Finding the pressure that gives Cd4HgSe4S (R3m) a chosen mean nearest-neighbour distance

The goal is the pressure at which Cd4HgSe4S (R3m) has a mean nearest-neighbour distance of 2.562 Å, to within 0.005 Å. Each run uses PBEsol in VASP 6.6.1. Runs are possible only at 0, 2, 4 and 6 GPa.

The first run, at 0 GPa, gives 2.606 Å. The value so far is too high. Since pressure usually brings the atoms closer together, the next setting is 4 GPa. It gives 2.552 Å. The results at 0 GPa and 4 GPa bracket the target. Next is 2 GPa, which lies between them. It gives 2.577 Å. No setting meets the target of 2.562 Å. The neighbouring settings 2 GPa and 4 GPa bracket it, but neither result is within the tolerance. The closer one is 4 GPa, with 2.552 Å. A straight line between the two results reaches 2.562 Å at about 3.2 GPa.